We search among 14 crystals of space group R3m for one with an elastic constant C33 of 240.9 GPa. A difference of 10.0 GPa is allowed. Each candidate is calculated in turn with PET-OMAD-S in UPET 0.3.1. We already have the mean nearest-neighbour distance for all candidates from earlier calculations. They are listed below.

```json
[
  {"candidate": "HfTiN2", "mean nearest-neighbour distance (Å)": 2.013},
  {"candidate": "CdSnBiAs", "mean nearest-neighbour distance (Å)": 2.687},
  {"candidate": "ZnCdSe2", "mean nearest-neighbour distance (Å)": 2.490},
  {"candidate": "LuYBiAs", "mean nearest-neighbour distance (Å)": 2.911},
  {"candidate": "InB4Sb5", "mean nearest-neighbour distance (Å)": 2.338},
  {"candidate": "TaGaGeC", "mean nearest-neighbour distance (Å)": 2.128},
  {"candidate": "Ge4Te3Se", "mean nearest-neighbour distance (Å)": 2.717},
  {"candidate": "In3Au2Bi", "mean nearest-neighbour distance (Å)": 2.848},
  {"candidate": "Li4CdPdPb2", "mean nearest-neighbour distance (Å)": 2.768},
  {"candidate": "TiMoN2", "mean nearest-neighbour distance (Å)": 1.935},
  {"candidate": "CdSnSbP", "mean nearest-neighbour distance (Å)": 2.620},
  {"candidate": "Ta3GeSnC3", "mean nearest-neighbour distance (Å)": 2.126},
  {"candidate": "Ga3In4Sb7", "mean nearest-neighbour distance (Å)": 2.717},
  {"candidate": "InAlN2", "mean nearest-neighbour distance (Å)": 1.954}
]
```

For crystals of space group R3m, earlier results link mean nearest-neighbour distance and elastic constant C33. Where the mean nearest-neighbour distance is larger, the elastic constant C33 is mostly lower. This helps us pick candidates.

We start with TiMoN2. The result is 495.0 GPa. This is too high. So we pick a crystal with a larger mean nearest-neighbour distance: CdSnSbP, with 2.620 Å. It gives 78.1 GPa. The straight line through the last two results reaches the target at a mean nearest-neighbour distance of about 2.353 Å, and InB4Sb5 (2.338 Å) is closest among those left. It gives 88.2 GPa. The value is below the target. Next comes InAlN2, whose mean nearest-neighbour distance is smaller at 1.954 Å. The result is 335.9 GPa. Linear estimate puts the mean nearest-neighbour distance at about 2.101 Å, so Ta3GeSnC3 (2.126 Å) is next. It gives 306.1 GPa. The result is too high. A crystal with a larger mean nearest-neighbour distance should help. We choose TaGaGeC, at 2.128 Å, and get 247.5 GPa. It is within the tolerance, so the search ends with this crystal.